At which biaxial strain in the (111) plane does the maximum zone-centre phonon frequency without LO shift of SiC (zinc blende) reach 788.6 cm⁻¹, within 1.0 cm⁻¹? This section answers the question with PET-OMat-S calculations in UPET 0.3.1. Calculations are available only at -1, -0.5, 0, +0.5 and +1 %.

Beginning at 0 %, the calculation returns 777.5 cm⁻¹.

The result lies below the target. To find out which way to move, a second run is made at +0.5 %, giving 775.7 cm⁻¹.

The last step went in the wrong direction, so the next run is made on the other side, at −1 %. It gives 798.9 cm⁻¹.

From a linear estimate through the last two points, the target lies at about −0.33 %. The next run therefore uses −0.5 % and gives 788.4 cm⁻¹.

This satisfies the tolerance around the target 788.6 cm⁻¹, and the search concludes after four runs.